## Finding the strain along [100] under uniaxial stress that gives NbPO5 (Pnma) the uniaxial stress we want

The question was at which strain along [100] under uniaxial stress the uniaxial stress of NbPO5 (Pnma) reaches −3.16 GPa, within 0.30 GPa. I answered it with PET-OMat-S+D3(BJ) calculations in UPET. The setup allows runs at -2, -1, +1 and +2 %, but not at any other setting.

The first run, at +1 %, gave 1.65 GPa. With the current value too high, and given that more stretching needs more tensile stress, the sensible next step was −2 %. It produced −3.33 GPa. With that, the target of −3.16 GPa is met within the tolerance, and the search is done.